## Which of the crystals of space group R-3m comes closest to the target Debye temperature

Using SevenNet-0 in SevenNet, we searched among 12 crystals of space group R-3m for one whose Debye temperature is 271.26 K, allowing a deviation of 20.00 K, and calculated the candidates one by one.

Earlier calculations have already given the mean nearest-neighbour distance for every candidate, and these values are collected in the following table.

| candidate | mean nearest-neighbour distance (Å) |
|---|---|
| MgGeN2 | 2.111 |
| YSc4N5 | 2.286 |
| Y3InN4 | 2.426 |
| TiNb2C | 2.384 |
| Nb2Mn3Mo | 2.621 |
| Al4Ni2RhRu | 2.534 |
| Na2V3Cl8 | 2.555 |
| LiBiTe2 | 3.066 |
| Co3NiPd4 | 2.648 |
| NbCrC2 | 2.129 |
| Zr2NO | 2.286 |
| Hf6AlC7 | 2.288 |

Earlier results for crystals of space group R-3m show that those with a larger mean nearest-neighbour distance mostly have a lower Debye temperature, and this was used to guide the choice of candidates. The first candidate was Hf6AlC7, whose Debye temperature came out as 496.03 K. The result was too high. We therefore chose a candidate with a larger mean nearest-neighbour distance, Co3NiPd4 with 2.648 Å, and obtained 334.80 K. That was higher than wanted, so the search continued with LiBiTe2, which has a larger mean nearest-neighbour distance at 3.066 Å. Its result was 167.47 K. No crystal matching the target of 271.26 K was found. According to the rule that steered the search and the values computed so far, the wanted crystal would have a mean nearest-neighbour distance somewhere between 2.648 Å and 3.066 Å, and the untried candidates all lie outside this window. The result closest to it was Co3NiPd4's, at 334.80 K, after three runs in all.